### Searching over pressure for a target lattice parameter a in PtIrRuMo3 (Amm2)

The task is to find the pressure at which PtIrRuMo3 (Amm2) has a lattice parameter a of 8.847 Å. A result within 0.006 Å counts. We use r2SCAN in VASP 6.6.1. Keep in mind that we cannot pick any setting we like. Runs exist for 0, 4, 8, 12 and 16 GPa and nothing else.

Run one, at 8 GPa, gives 8.879 Å.

Physics tells us that pressure usually shortens the lattice parameters. The value is too high, so we step to 12 GPa. The result is 8.848 Å.

That is within the tolerance, so the search ends.